Searching among crystals that contain silicon for a chosen effective hole mass

This study searches among 11 crystals that contain silicon for one with an effective hole mass of 1.38 mₑ, to within 0.04 mₑ, calculating candidates one by one with r2SCAN+D3(BJ) in the unnamed code. For each candidate, the minimum direct gap has been computed before. The following table lists these values.

| candidate | structure | minimum direct gap (eV) |
|---|---|---|
| ZnSiN2 | P3m1 | 1.25 |
| Zn4SiGe3N8 | P1 | 2.49 |
| SiSe2 | CdI2 type | 1.48 |
| ZnGa2SiO6 | I4/m | 1.52 |
| Si3SnO8 | Immm | 4.66 |
| HfSiS4 | I4_1/amd | 2.24 |
| ZrSiC2 | P6_3mc | 1.16 |
| La2Si2O7 | P2_1/m | 5.53 |
| SiGeSn2O8 | P2/m | 2.43 |
| ZnAg2SiS4 | Pmn2_1 | 1.91 |
| MgSi2GeO7 | C2 | 5.22 |

In earlier results for crystals that contain silicon, candidates with a larger minimum direct gap have mostly had a larger effective hole mass. This is used here to narrow the choice.

We begin with ZrSiC2, for which the calculation gives 0.70 mₑ.

Since the last result is too low, Zn4SiGe3N8 is chosen next for its larger minimum direct gap of 2.49 eV. The calculation gives 1.24 mₑ.

The result lies below the target, so the next choice is Si3SnO8, with a larger minimum direct gap of 4.66 eV. This gives 1.34 mₑ.

This is the crystal the search was looking for, so no further candidates need to be checked.